The question here is which share of Te replaced by S brings the mean nearest-neighbour distance of Te (Pm-3m) to 2.60 Å, within 0.03 Å. We answer it with PBE calculations in GPAW. The choice is limited to the settings that can actually be calculated, namely 0, 37.5, 75 and 100 %.

We start at 75 % and get 2.76 Å. It is too high so far, but one run alone cannot tell us which way to move. A second run at 100 % gives 2.58 Å. This meets the target of 2.60 Å within the tolerance, so no further runs are needed. In all, the search took two runs. Between the runs, an interpolation puts the exact value of 2.60 Å at about 97.2 %.